Looking for the pressure that gives PbO2 (rutile) the wanted lattice parameter a

We want the lattice parameter a of PbO2 (rutile) at 4.936 Å, within 0.005 Å, and need the pressure that gets us there. Method: LAK, program: VASP. The available settings are limited to 0, 1.5, 3 and 6 GPa, and the answer must be sought among these.

At 1.5 GPa the first run comes out at 5.006 Å. 6 GPa is the next setting to try, since the current value is too high and pressure usually shortens the lattice parameters. It comes out at 4.936 Å. That is within the tolerance, so the search stops here after two runs.